Thickness of a film with (0001) faces as a means of setting the density of states near the Fermi level of Ru (hcp)

At which thickness of a film with (0001) faces does the density of states near the Fermi level of Ru (hcp) come to 1.04 states/eV per atom, to within 0.01 states/eV per atom? Calculations with PBE in ABINIT are used to answer this. Calculations are available only at the following settings: 4.3, 8.6, 12.9 and 17.2 Å.

The first run, at 17.2 Å, gives 1.02 states/eV per atom. At the extreme setting used first, the value was too low. This leaves only the settings on one side to be tried. The run at 8.6 Å gives 1.27 states/eV per atom. Since the target falls between the values obtained at 8.6 Å and 17.2 Å, an intermediate setting, 12.9 Å, is tried next. The result is 1.04 states/eV per atom. With this result inside the tolerance, the search is complete after three runs.